Calculations with PBEsol, performed in GPAW 26.7.0, are used to locate the thickness of a film with (11-20) faces at which NaLi5P2 (P3m1) has a minimum direct gap of 0.94 eV, within 0.02 eV. Calculations are available only at the following settings: 4.3, 6.5, 8.6 and 10.8 Å.

A first calculation at 8.6 Å yields 0.99 eV. This is too high, and a single run does not show which way to go, so a second run is made at 4.3 Å. It gives 0.64 eV.

The target lies between the results at 4.3 Å and 8.6 Å, so the next run is at 6.5 Å, between the two. It gives 0.94 eV. The value is acceptably close to 0.94 eV, and no further runs are required.